# Pressure needed to reach a target lattice parameter a in Sn2SeS3 (P3m1)

The task is to find the pressure at which Sn2SeS3 (P3m1) has a lattice parameter a of 3.7733 Å, to within 0.0030 Å. The calculations use optB88-vdW in CP2K. Keep in mind that runs exist only for 0, 1, 2 and 4 GPa, so the answer must be one of these settings.

The search starts at 0 GPa, and the value there is 3.7900 Å.

The value so far is too high. Since pressure usually shortens the lattice parameters, the next setting to try is 1 GPa, which gives 3.7742 Å. This meets the target within the tolerance, and the search stops after two runs.